# Finding a crystal with a chosen ionisation energy among films with (11-20) faces that contain antimony

The search looks among 15 films with (11-20) faces that contain antimony for one with an ionisation energy of 4.5 eV, to within 0.1 eV. Candidates are calculated one after the other with PBE in VASP. The candidates and their mean nearest-neighbour distance, as found in earlier calculations, are as follows.

```
candidate            crystal structure                    film  mean nearest-neighbour distance (Å)
Al3SbAs2(11-20)                   P3m1                   8.3 Å                                 2.50
Al2InSb2As(11-20)                 P3m1                   6.6 Å                                 2.63
In5Sb2As2P(11-20)                  R3m                   4.5 Å                                 2.66
GaAlSb2(11-20)                    P3m1                  11.0 Å                                 2.67
AlInSbN(11-20)                     R3m                   3.9 Å                                 2.09
Al2SbAs(11-20)                     R3m                   4.2 Å                                 2.48
Al2In3SbAs4(11-20)                 R3m                   4.3 Å                                 2.54
Ga4SbAsP2(11-20)                     –  8 Å, As at the surface                                 2.42
AlGa2Sb3(11-20)                   P3m1                   4.4 Å                                 2.65
Al2Ga2BiSb2P(11-20)                  –   9 Å, P at the surface                                 2.55
In3SbP2(11-20)                    P3m1                   4.4 Å                                 2.57
BaCd2Sb2(11-20)                  P-3m1                   7.3 Å                                 3.00
Ga3Sb2As(11-20)                   P3m1                   4.3 Å                                 2.54
Ga2In3Sb4As(11-20)                 R3m                   6.8 Å                                 2.70
AlInBiSb(11-20)                    R3m                   6.9 Å                                 2.76
```

Among films with (11-20) faces that contain antimony, a larger mean nearest-neighbour distance has mostly gone with a lower ionisation energy in earlier results, and the search uses this as a guide. The calculation for Al2Ga2BiSb2P(11-20), the first candidate, gives 4.8 eV. That is too high, so a crystal with a larger mean nearest-neighbour distance comes next: Ga2In3Sb4As(11-20), whose mean nearest-neighbour distance is 2.70 Å. It gives 4.7 eV. On a straight line through the two latest results, the target corresponds to a mean nearest-neighbour distance near 3.00 Å. Next is BaCd2Sb2(11-20), the closest of those left at 3.00 Å. It gives 3.8 eV. Joining the last two results with a straight line points to a mean nearest-neighbour distance of roughly 2.77 Å. Of those left, AlInBiSb(11-20), at 2.76 Å, is nearest. It gives 4.5 eV. This crystal is the one that was looked for, so the search ends after four runs.